For TaW6 (I4/mmm), we look for the biaxial strain in the (001) plane at which the mean nearest-neighbour distance comes to 2.747 Å within 0.002 Å. All runs use PET-MAD-S 1.6 and are done in UPET 0.3.1. Runs can be done at -1.5, -0.75, 0, +0.75 and +1.5 %, but not at any setting in between or beyond.

A first calculation at +1.5 % yields 2.768 Å.

The current result is too high. Given that stretching a crystal usually moves its atoms apart, the setting 0 % is the sensible next step, and it yields 2.752 Å.

From a straight line through the two latest results, the target should be reached at about −0.47 %. Running at −0.75 %, the nearest option, gives 2.744 Å.

The search ends without a match. The neighbouring settings −0.75 % and 0 % give results on either side of 2.747 Å, and neither falls within the tolerance. Closest is −0.75 %, at 2.744 Å. Drawing a straight line between them puts the target at roughly −0.47 %.